Which share of Si replaced by Cr gives WSi2 (I4/mmm) a density of states near the Fermi level of 0.259 states/eV per atom, within 0.010 states/eV per atom? Runs with r2SCAN in GPAW are carried out until this is settled. All structures were first relaxed with PBEsol, and the calculations were then performed on them. Runs are available at 0, 5.56, 10 and 25 % and at no other settings.

The run at 25 % serves as a starting point and gives 0.397 states/eV per atom. An initial value above the target, obtained at the limit of the range, left settings on only one side to try. Next was 10 %: 0.262 states/eV per atom. This result lies within the tolerance of the target, and the search ends here.